Locating a crystal with a given density among crystals of space group Pnma

Using PET-OMAD-S in UPET, we calculate the density of 10 crystals of space group Pnma one at a time until one comes to 2.7 g/cm³, within 0.1 g/cm³. As a guide, the following table lists the mean atomic mass of each candidate, which is known beforehand.

| candidate | mean atomic mass (u) |
|---|---|
| ScPdSi | 59.82 |
| CuAsS | 56.84 |
| LuScS3 | 63.22 |
| NbIrGe | 119.25 |
| Na2S | 26.01 |
| Ca2In | 64.99 |
| Sc2PbSe4 | 87.57 |
| WPO5 | 42.12 |
| CaCO3 | 20.02 |
| SnSe | 98.84 |

For crystals of space group Pnma, previous results suggest that the density is mostly higher where the mean atomic mass is higher. The choice is guided by this. For the first candidate, WPO5, the calculation gives 4.9 g/cm³. The value exceeds the target, so we turn to a crystal with a lower mean atomic mass. For CaCO3, at 20.02 u, the result is 2.7 g/cm³. That matches 2.7 g/cm³ within the tolerance, so this crystal is the one sought, found after two runs.